One at a time, 12 crystals that contain oxygen are calculated with PBE in VASP until one has a minimum direct gap of 3.719 eV, within 0.100 eV. From earlier calculations, the candidates have the following values of formation energy.

```
candidate          structure  formation energy (eV/atom)
La2TaPO8                  Cm                      -2.873
Ti2GaCuO6                 R3                      -2.274
Zr4SN4O                   Cm                      -1.824
NaLaZr2O6              I-42m                      -3.189
TiGeO4               P-42_1m                      -2.288
MgGa4CdO8              F-43m                      -1.870
Hf2SiPbO8                 P2                      -2.531
NaTaO3      cubic perovskite                      -2.654
ZrSi2GeO8                 P3                      -2.588
WSiO5                   I4mm                      -2.189
Ga2Cd3SnO8                Cm                      -1.424
HfSO5                   Pnma                      -2.301
```

Earlier results for crystals that contain oxygen show that those with a higher formation energy mostly have a smaller minimum direct gap. This guides the choice here, though the rule is drawn from crystals that contain oxygen only.

First candidate: TiGeO4. It gives 1.460 eV. Since the value is too low, NaLaZr2O6 is chosen for its lower formation energy of -3.189 eV/atom. Its result is 3.750 eV. The crystal matches the target of 3.719 eV, so no further crystals need checking.